Search among crystals that contain antimony for a target band gap

Target: a band gap of 2.313 eV, within 0.090 eV. Candidates: 14 crystals that contain antimony. Method: MS2 in GPAW, one candidate per run. All calculations start from structures relaxed earlier with PBEsol. The mean atomic mass of every candidate is already known and is listed below.

| candidate | structure | mean atomic mass (u) |
|---|---|---|
| Ga5Sb3N2 | C2 | 74 |
| GaInSb2 | P3m1 | 107 |
| GaInSbP | P3m1 | 84 |
| Li2InSb | P4/mmm | 63 |
| CsSbF6 | R-3 | 46 |
| Rb2AuSbI6 | P4/mmm | 125 |
| GaSb | zinc blende | 96 |
| GaB3SbAs3 | Pmm2 | 56 |
| AlGa7Sb2P6 | Pm | 59 |
| Ta2NbSbO10 | Pm | 53 |
| HfFe2MoSb2 | R3m | 105 |
| Al4SbAs2P | Pm | 51 |
| Al4SbAs2P | Cm | 51 |
| GaInSb2 | Pmn2_1 | 107 |

For crystals that contain antimony, earlier results link a higher mean atomic mass to a smaller band gap in most cases. Candidates are chosen with this in mind.

The first candidate is Li2InSb. Its band gap comes out as 0.000 eV. This is too low, so the next candidate has a lower mean atomic mass: CsSbF6, with 46 u. It gives 5.891 eV. By a linear estimate, the target corresponds to a mean atomic mass of about 56 u. Among the remaining crystals, GaB3SbAs3 at 56 u is closest. It gives 0.518 eV. A straight line through the two latest results gives a mean atomic mass of about 53 u. Ta2NbSbO10 comes nearest with 53 u, and its result is 2.254 eV. This matches 2.313 eV within the tolerance. The search ends here.